Search over pressure for the mean nearest-neighbour distance of YTaO4 (P2/c)

At which pressure does YTaO4 (P2/c) have a mean nearest-neighbour distance of 1.9986 Å? Tolerance 0.0008 Å. Runs use BLYP in SIESTA. We can compute at 0, 2.5, 5 and 7.5 GPa and at no other settings.

Run 1, at 0 GPa, gives 2.0032 Å. The result is too high. From physics, pressure usually brings the atoms closer together. So the search goes to 2.5 GPa. It gives 1.9982 Å.

That is within the tolerance. We stop here. Interpolated: 1.9986 Å exactly at about 2.30 GPa.